The question is at which biaxial strain in the (001) plane the mean nearest-neighbour distance of Ba2ZrTiO6 (P4/mmm) comes to 2.217 Å to within 0.002 Å. It is answered by calculations with PBE in VASP. No setting other than -1, 0, +1 and +2 % can be used in the runs.

An initial run at 0 % returns 2.206 Å. The current result is too low. It is known that stretching a crystal usually moves its atoms apart, so the search moves to +1 %, where the value is 2.217 Å. That lies within the tolerance, and no further runs are needed.